# Finding the right biaxial strain in the (110) plane for a chosen minimum direct gap in AlSb (zinc blende)

The question is simple: for which biaxial strain in the (110) plane does the minimum direct gap of AlSb (zinc blende) come to 2.055 eV, within a margin of 0.030 eV? Calculations with HSE06@PBE in GPAW 26.7.0 supply the answer. Each structure had first been relaxed with PBE, a separate method from that used for the calculations themselves. The calculations can only be run at a fixed set of settings, however: -1.5, 0, +1.5 and +3 %.

At 0 %, the starting point, the result is 1.967 eV.

The value falls short of the target. With only one point, the direction is not yet clear, so we try +3 % next, which yields 1.334 eV.

The last change made matters worse, so we switch to the other side and run at −1.5 %. The result is 2.041 eV.

The result is within the tolerance, so the search finishes after three runs.